## Dependence of the mean nearest-neighbour distance of TiSi2 (Fddd) on biaxial strain in the (001) plane

A series of r2SCAN calculations with the unnamed plane-wave code was used to identify the biaxial strain in the (001) plane at which the mean nearest-neighbour distance of TiSi2 (Fddd) comes to 2.531 Å, within 0.001 Å. Calculations are available only at the following settings: -2, -1, 0, +1 and +2 %.

An initial calculation at 0 % yields 2.528 Å. Because stretching a crystal usually moves its atoms apart, a value that is too low indicates on which side the target lies. The next run was therefore made at +2 % and yielded 2.535 Å. A linear estimate from the last two results places the target near +0.9 %. At the closest available setting, +1 %, we obtain 2.531 Å. This agrees with the target of 2.531 Å within the tolerance, and the search ends after three runs.